The task was to identify which of 10 crystals that contain aluminium has an effective hole mass of 0.230 mₑ within 0.040 mₑ. The effective hole mass was computed successively for individual candidates with PBEsol in Quantum ESPRESSO.

The following table gives the band gap of the candidates, taken from earlier calculations.

| candidate | band gap (eV) |
|---|---|
| AlCuSeS (Cc) | 1.27 |
| Al2CdTe2Se2 (Ama2) | 0.55 |
| AlHO2 (Pmn2_1) | 6.01 |
| Sc5AlN6 (P-6m2) | 0.70 |
| AlGa3SbAs3 (Pmm2) | 0.30 |
| ScAlO3 (R32) | 4.41 |
| AlInP2 (R3m) | 1.27 |
| AlGa2P2N (Imm2) | 0.36 |
| AlGaB2N4 (Cm) | 3.91 |
| AlIn4SbAsP3 (P1) | 0.54 |

Earlier results for crystals that contain aluminium show that those with a larger band gap mostly have a larger effective hole mass. This trend was used to guide the choice among the candidates. For AlGa3SbAs3, the first candidate, the calculation yields 0.071 mₑ. The value lies below the target. The next candidate, AlCuSeS, has a larger band gap of 1.27 eV and gives 0.442 mₑ. A straight line through the two most recent results meets the target at a band gap near 0.72 eV. The nearest remaining candidate, Sc5AlN6 with 0.70 eV, gives 0.360 mₑ. With the value above the target, the search moved to AlGa2P2N, a crystal with a smaller band gap (0.36 eV), which gives 0.212 mₑ. This agrees with the target of 0.230 mₑ within the tolerance, so this crystal is the one sought, identified after four runs.